Among 10 films that contain nitrogen, one with an electron affinity of 3.023 eV, within 0.100 eV, was sought by calculating candidates in sequence with VASP and PW91. The crystal structures were relaxed beforehand with a different method, PBEsol.

Earlier calculations give the band gap for every candidate, as shown below.

```
candidate         crystal structure                     film  band gap (eV)
InAlN2(110)                   I-42d                    6.6 Å           1.01
Sc2AlN3(100)                 Cmc2_1                    5.3 Å           0.82
Al5B2N7(110)                      –   11 Å, B at the surface           1.30
YScN2(010)                     C2/m                    8.3 Å           0.28
Ba9Sc2GaN9(0001)                  –   8 Å, Sc at the surface           0.39
AlB2N3(100)                   I-4m2                    5.4 Å           2.00
ScInN2(11-20)                  P3m1                    3.5 Å           1.53
AlNO4(001)                     P2_1                    7.9 Å           1.76
AlN(110)                          –  11 Å, Al at the surface           2.60
Ba3GaN3(0001)                     –   8 Å, Ga at the surface           0.63
```

The choice was guided by earlier results for films that contain nitrogen, in which a larger band gap mostly came with a larger electron affinity.

A first calculation for AlNO4(001) gave 6.507 eV.

The value was too high. YScN2(010) has a smaller band gap (0.28 eV) and gave 2.656 eV.

I estimated the required band gap at about 0.42 eV with a straight line through the last two points. Ba9Sc2GaN9(0001), at 0.39 eV, was the closest match left and gave 1.992 eV.

Ba9Sc2GaN9(0001) did not follow the expected trend, and its result lies further from the target. Factors other than the band gap evidently play a part. As the result was below the target, the next candidate needed a larger band gap. Sc2AlN3(100), with 0.82 eV, gave 2.077 eV.

With the result too low, a larger band gap was called for, and ScInN2(11-20) (1.53 eV) came next, giving 2.994 eV.

That places the crystal within the tolerance, and the search among the candidates ended there.